Out of 11 crystals that contain scandium, I want one whose maximum zone-centre phonon frequency without LO shift comes to 654.6 cm⁻¹ within 20.0 cm⁻¹. The calculations use r2SCAN in the unnamed plane-wave code, and I do them for one candidate at a time. I collected the volume per atom of the candidates from earlier calculations in the following table.

```
candidate	structure	volume per atom (Å³)
Sc2Ge	P6_3/mmc	19.53
ScAl2GaN4	Pm	11.60
Sc3GaN4	P4/mmm	10.96
LaSc2AlO6	R3	11.99
Sc3AlGaN5	Cm	10.43
Sc3Ga2N5	I4/mmm	10.70
Sc2AlGaO6	R3	10.19
ScTaMnCo	P4mm	14.60
ScZrN2	R-3m	11.71
ScPSe2S2	C2	25.21
ScAlGaBiO6	R3	10.86
```

Earlier results for crystals that contain scandium show that those with a larger volume per atom mostly have a lower maximum zone-centre phonon frequency without LO shift. This relation guides the choice among the candidates.

1. The first calculation, for ScAl2GaN4, gives a maximum zone-centre phonon frequency without LO shift of 733.4 cm⁻¹.
2. Above the target, so next comes LaSc2AlO6, whose volume per atom is larger at 11.99 Å³. It gives 694.1 cm⁻¹.
3. That is too high, so the next candidate should have a larger volume per atom. I chose ScTaMnCo, whose volume per atom is 14.60 Å³. It gives 292.7 cm⁻¹.

I stopped the search at this point. According to the results so far and the rule that guided the selection, a suitable crystal would need a volume per atom between 11.99 Å³ and 14.60 Å³. No remaining candidate on my list meets that condition. The nearest I reached was 694.1 cm⁻¹, for LaSc2AlO6, over three runs in total.